This section searches 10 films that contain oxygen for an ionisation energy of 4.98 eV, with a tolerance of 0.10 eV. The ionisation energy of each candidate is computed in turn with the unnamed plane-wave code at the r2SCAN level. The following table gives the mean nearest-neighbour distance of every candidate. These values come from earlier calculations.

```
candidate         crystal structure                    film  mean nearest-neighbour distance (Å)
ZnCdO2(110)                  P4/mmm                   4.6 Å                                2.135
MgZnO2(11-20)                  R-3m                   6.0 Å                                1.990
AlCuO2(10-10)              P6_3/mmc                   4.9 Å                                1.834
MgVO3(010)                     Cmcm                  10.1 Å                                1.815
MgGeO3(0001)                    R-3                   9.3 Å                                1.889
Hf2N2O(100)                    C2/m                  11.1 Å                                2.078
Mg4VO5(001)                    I4/m                   4.2 Å                                2.085
CdSO4(100)                   Pmn2_1                   6.5 Å                                1.601
BaSr2MgO4(11-20)                  –  8 Å, Mg at the surface                                2.186
MgWO4(010)                     P2/c                  17.3 Å                                1.861
```

Among films that contain oxygen, a larger mean nearest-neighbour distance has mostly gone together with a lower ionisation energy in earlier results, and the choice was made accordingly. For the first candidate, MgWO4(010), the result is 7.26 eV. Too high a value calls for a larger mean nearest-neighbour distance. The next candidate, Mg4VO5(001) with 2.085 Å, gives 1.93 eV. A straight line through the last two results puts the target at a mean nearest-neighbour distance of about 1.957 Å. Of the candidates left, MgZnO2(11-20) comes nearest, with 1.990 Å, and it gives 5.04 eV. This is the crystal being searched for, and the search ends after three runs.